Screening crystals that contain lead for a target elastic constant C12

Among 12 crystals that contain lead, one with an elastic constant C12 of 22.0 GPa, within 4.0 GPa, is sought. Calculations with SevenNet-0+D3(BJ) in SevenNet are run one candidate at a time.

For each candidate, earlier calculations provide the mean nearest-neighbour distance. These values are given in the table.

| candidate | mean nearest-neighbour distance (Å) |
|---|---|
| Ba2TiPbO6 (P4/mmm) | 2.20 |
| CsPbI3 (cubic perovskite) | 3.41 |
| Li2GePbTe4 (I-4) | 2.71 |
| Zn2PbO4 (spinel) | 2.12 |
| SiPbAs2 (R3m) | 2.45 |
| ZrAl2PbO6 (P4/mmm) | 1.99 |
| Ba3ZrPb2O9 (P-3m1) | 2.30 |
| TaPbSbO6 (F-43m) | 2.08 |
| Ba2HfPbO6 (P4/mmm) | 2.28 |
| MgPbO2 (P4mm) | 2.10 |
| ZrPbI2O2 (P4mm) | 2.58 |
| Ba2TiPbO6 (Fm-3m) | 2.19 |

Among crystals that contain lead, a larger mean nearest-neighbour distance mostly goes with a lower elastic constant C12. This follows from earlier results and guides the search. The search begins with ZrAl2PbO6. Its elastic constant C12 is 170.0 GPa. This is too high, so the next candidate has a larger mean nearest-neighbour distance: CsPbI3, with 3.41 Å. It gives 5.8 GPa. Since the value is too low, we move to a smaller mean nearest-neighbour distance. The candidate is ZrPbI2O2 (2.58 Å), which gives 41.7 GPa. The value exceeds the target. Li2GePbTe4, whose mean nearest-neighbour distance is larger at 2.71 Å, is calculated next. It gives 24.6 GPa. This is the crystal we were looking for. No more candidates are needed.